At what share of Cl replaced by Br does the density of NaCl (rock salt) come to 2.19 g/cm³, within 0.05 g/cm³? I answered this with PBEsol calculations in GPAW. For this part of the report, the only settings that could be modelled were 0, 25, 50, 75 and 100 %.

At 50 %, the first calculation gives 2.79 g/cm³. The value is above the target, but with only one result the direction is unclear, so I tried 100 % next, which gives 3.28 g/cm³. The value moved away from the target, so 0 %, on the opposite side, was tried next and gives 2.22 g/cm³. This is close enough to 2.19 g/cm³ to meet the tolerance, and so the search ended.

The following table brings together all of the runs, listed in the order they were completed.

| share replaced (%) | density (g/cm³) |
|---|---|
| 50 | 2.79 |
| 100 | 3.28 |
| 0 | 2.22 |